The task is to pick from 11 crystals that contain sulfur one whose electronic permittivity is 6.083, to within 0.100. I run PBEsol calculations in the unnamed code for one candidate after another.

Earlier calculations give the minimum direct gap of each candidate, as listed below.

| candidate | structure | minimum direct gap (eV) |
|---|---|---|
| ZnS | P6_3mc | 2.10 |
| CdSbS2Br | C2/m | 1.58 |
| NaInS2 | Pna2_1 | 2.07 |
| LiYS2 | I-42d | 3.02 |
| Mg2ZnCdS4 | P3m1 | 1.92 |
| Zn2SeS | R3m | 1.42 |
| Sr2Li2SeSF2 | P4mm | 3.25 |
| Li2GaInS4 | I-4 | 2.53 |
| ZnBe3SeS3 | R3m | 2.63 |
| Al2CS | R3m | 1.68 |
| NaGaSnS4 | I-4 | 2.39 |

Among crystals that contain sulfur, a larger minimum direct gap has mostly gone with a lower electronic permittivity in earlier results, and this guides my choice. I begin with Zn2SeS and get an electronic permittivity of 6.745. The result is above the target. Next I try Al2CS, whose minimum direct gap is larger (1.68 eV), and obtain 7.197. The value for Al2CS moved the wrong way. The minimum direct gap is clearly not the only thing that counts, and I continue. To bring the value down I need a larger minimum direct gap, so I calculate ZnS (2.10 eV) and find 6.084. This crystal meets the requirement, and the search ends.